To find which of 14 crystals of space group Pm-3m has a maximum zone-centre phonon frequency without LO shift of 457.64 cm⁻¹ within 20.00 cm⁻¹, I calculated the candidates one by one using the unnamed plane-wave code at the r2SCAN level. The following table gives the known mean atomic mass for every candidate.

```
candidate  mean atomic mass (u)
CaCd3O4                   55.16
Ti4CN3                    30.69
LaB6                      29.11
GaCd3C                    83.79
Ti3InN4                   39.31
YSc3N                     47.56
Ba3SrTe4                 126.25
TiMo3N4                   48.97
Sc3InB                    52.10
TiPd3Si8                  49.32
Mg3ZnO4                   25.29
Lu3PbS4                  107.54
Mg3InC                    39.95
La3YN                    103.93
```

In earlier results for crystals of space group Pm-3m, those with a higher mean atomic mass mostly had a lower maximum zone-centre phonon frequency without LO shift. I relied on this when choosing the next candidate.

1. I began with Mg3InC, which gave 511.36 cm⁻¹.
2. As the result was above the target, the next candidate needed a higher mean atomic mass. TiMo3N4, with 48.97 u, gave 445.10 cm⁻¹.

That places the crystal within the tolerance, and the search among the candidates ended there.